The question here is simple: which pressure gives Al4AuPd (R-3m) a lattice parameter c of 20.366 Å, to within 0.030 Å? We answer it step by step with PBE calculations in VASP. Each calculation has to use one of the settings listed here: 0, 2.5, 5, 7.5 and 10 GPa.

We begin at 0 GPa, which gives 20.883 Å.

At the moment the value is too high. It helps to recall that pressure usually shortens the lattice parameters. Following this, we choose 2.5 GPa, and the result is 20.732 Å.

A linear estimate from the last two runs points to about 8.6 GPa. The nearest setting we can use is 7.5 GPa, and it gives 20.475 Å.

Fitting a straight line to the last two runs puts the target at about 9.6 GPa. Running at the nearest available setting, 10 GPa, we obtain 20.363 Å.

The result is close enough to the target value of 20.366 Å, so no further runs are needed.